### Matching a required electron affinity across films that contain oxygen

Which of the 10 films that contain oxygen has an electron affinity of 3.70 eV, within 0.20 eV? To answer this, candidates were calculated one after another with HSE06 in the unnamed code. Prior to these calculations, all structures were relaxed with LDA.

The table below gives the band gap of every candidate as known from previous calculations.

| candidate | crystal structure | film | band gap (eV) |
|---|---|---|---|
| LaYO3(001) | C2/m | 5.7 Å | 4.53 |
| LuTaO4(010) | Pc | 15.1 Å | 5.41 |
| La2YScO6(010) | Cm | 7.5 Å | 4.07 |
| CdO(10-10) | wurtzite | 15.5 Å | 1.17 |
| Sr2HfSnO6(100) | I4/m | 11.3 Å | 4.44 |
| TiO2(110) | rutile | 12.9 Å | 3.72 |
| ZrTi3O8(100) | Cmmm | 9.7 Å | 3.08 |
| Ga2O3(001) | C2/m | 22.3 Å | 3.02 |
| ScInO3(0001) | R-3 | 18.9 Å | 4.71 |
| CaMoO4(001) | I4_1/a | 8.3 Å | 4.87 |

Among films that contain oxygen, earlier results show that a larger band gap generally goes with a smaller electron affinity. This trend guided the choice of candidates. We began with LuTaO4(010), for which the electron affinity was calculated to be 3.02 eV. Since the value was too low, CaMoO4(001) was calculated next, its band gap of 4.87 eV being smaller. The result was 3.60 eV. As the value lies within the tolerance, this is the crystal sought, found after two runs.